Finding the share of Si replaced by As that gives Ta3NiSi4 (Pm) a desired lattice parameter a

The question here is at which share of Si replaced by As the lattice parameter a of Ta3NiSi4 (Pm) reaches 4.9342 Å, within 0.0090 Å. Calculations with PBEsol in the unnamed plane-wave code are used to answer it. Calculations are available only at the following settings: 0, 6.25, 12.5 and 25 %.

At 6.25 %, the first run gives 4.9014 Å. The value is too low, and the direction to move is not yet known, so a second run follows at 12.5 %. It yields 4.9183 Å.

That moved in the right direction without reaching the target. A run further on, at 25 %, gives 4.9622 Å. No available setting reaches the target of 4.9342 Å within the tolerance. The neighbouring settings 12.5 % and 25 % give results on either side of the target, but both fall outside it. The closest is 12.5 %, with 4.9183 Å. A straight line between the two results would reach the target at about 17.0 %.